### Search among crystals that contain silicon for a target formation energy

Among 14 crystals that contain silicon, the search looks for a formation energy of -1.69 eV/atom, allowing 0.08 eV/atom. Each candidate is calculated separately with SevenNet-l3i5 in SevenNet.

Earlier calculations give the mean nearest-neighbour distance of each candidate:

| candidate | mean nearest-neighbour distance (Å) |
|---|---|
| SnSiO4 (Pmn2_1) | 1.877 |
| Li2ZnSiS4 (Pmn2_1) | 2.234 |
| LiInSi2O6 (C2/c) | 1.722 |
| NbSi2 (I4/mmm) | 2.664 |
| VCo2PtSi2 (P2_1/m) | 2.346 |
| CoRu2Si6 (P-3m1) | 2.359 |
| SiCO4 (F-43m) | 1.407 |
| SiGe (Imm2) | 2.409 |
| CdSiAs2 (I-42d) | 2.465 |
| HfTi2WSi4 (Pmm2) | 2.598 |
| TiNbSi2 (Immm) | 2.622 |
| Si2Ge3Sn (Pmn2_1) | 2.446 |
| Si2CSO (Cc) | 1.799 |
| CoPdSi (P6_3/mmc) | 2.436 |

Among crystals that contain silicon, a larger mean nearest-neighbour distance has mostly gone with a higher formation energy in earlier results. The search uses this as a guide.

For Si2CSO, the first candidate, the formation energy is -0.88 eV/atom.

The result exceeds the target. Next comes SiCO4, whose mean nearest-neighbour distance is smaller at 1.407 Å. Result: -1.70 eV/atom.

With this result inside the tolerance, the crystal is identified and the search is complete after two runs.